# Adjusting the biaxial strain in the (001) plane until SiGe (zinc blende) has the required maximum zone-centre phonon frequency without LO shift

The question is which biaxial strain in the (001) plane gives SiGe (zinc blende) a maximum zone-centre phonon frequency without LO shift of 332.17 cm⁻¹, to within 0.70 cm⁻¹. I answered it with GFN1-xTB calculations in tblite. Runs are only available at -0.75, 0, +0.75 and +1.5 %.

At +1.5 % the result is 323.14 cm⁻¹. Since the starting run used an extreme setting and fell short, everything left lies on one side of it. +0.75 % is next and gives 327.96 cm⁻¹. A straight line through the last two runs reaches the target at about +0.09 %. The nearest available setting is 0 %, which gives 332.29 cm⁻¹. That is close enough, so the search stops after three runs.